The pressure at which ZrO2 (fluorite) attains a given band gap

At what pressure does the band gap of ZrO2 (fluorite) come to 3.364 eV, within 0.005 eV? This is settled by calculations with PBE in VASP 6.6.1. Calculations are available only at 0, 2.5, 5, 7.5 and 10 GPa.

The first run, at 0 GPa, gives 3.307 eV. The first run, at the extreme end of the available settings, gives a value below the target, so only the settings on one side remain. The next is 5 GPa, which gives 3.363 eV. The result meets the target of 3.364 eV within the tolerance, so the search stops here.